## Searching among crystals of three elements for a set value of shear modulus

We look for a crystal among 14 crystals of three elements whose shear modulus is 19 GPa, to within 2 GPa. Each candidate is calculated in turn, using SevenNet-0 in SevenNet 0.13.0.

The table below gives the volume per atom of each candidate, taken from earlier calculations.

| candidate | structure | volume per atom (Å³) |
|---|---|---|
| Ni3SeO6 | R3 | 10.13 |
| Zr6ZnPt | Pm-3 | 20.51 |
| Ti2AlO5 | Cmcm | 11.15 |
| ZnCd3Te4 | P-43m | 34.61 |
| AlCoNi | half-Heusler | 13.69 |
| NbV5Ga2 | P-4m2 | 14.42 |
| MgZn3Se4 | P3m1 | 24.47 |
| ZrSiO4 | F-43m | 23.99 |
| Cd8Ni3Ir3 | C2/m | 17.73 |
| MgZn5S6 | R3 | 20.73 |
| Fe2NiPt | P3m1 | 12.32 |
| Mg5SeS4 | I4/mmm | 18.50 |
| Ti4TeO3 | P-6m2 | 12.51 |
| Zn4Se3S | P-43m | 22.76 |

For crystals of three elements, earlier results link the volume per atom and the shear modulus. Where the volume per atom is larger, the shear modulus is mostly lower. This guides the selection.

First, Ti4TeO3 is calculated. The result is 26 GPa. This is too high. A crystal with a larger volume per atom is next: NbV5Ga2, with 14.42 Å³. It gives 56 GPa. Against the trend, NbV5Ga2 gives a result further from the target. The search goes on, with volume per atom as a guide but not a rule. Since the value is too high, the search moves to a larger volume per atom. The choice is MgZn3Se4 (24.47 Å³), which gives 21 GPa. This crystal meets the requirement. The search ends after three runs.